The question is which share of Co replaced by Mn brings the lattice parameter b of ZnCo3F8 (P2/m) to 3.31 Å, within 0.01 Å. Calculations with SevenNet-0 in SevenNet answer it. Runs are possible only at 0, 33.3, 66.7 and 100 %.

At 33.3 %, the first result is 3.23 Å. Too low. A probe at 100 % is needed to find the direction. It yields 3.31 Å. The result lies within the tolerance. No further runs are needed.